# Finding the biaxial strain in the (111) plane that gives Ge (diamond) a chosen volume per atom

The question here is which biaxial strain in the (111) plane sets the volume per atom of Ge (diamond) to 23.44 Å³, within 0.04 Å³, and we answer it with r2SCAN calculations in VASP 6.6.1. The available settings are -0.75, 0, +0.75 and +1.5 %, and no others.

The search begins at 0 %, where the result is 22.85 Å³. So far the result is too low, and stretching a crystal usually gives it more volume. The search therefore continues with +1.5 % and obtains 23.42 Å³. The result meets the target within the tolerance, and the search stops after two runs.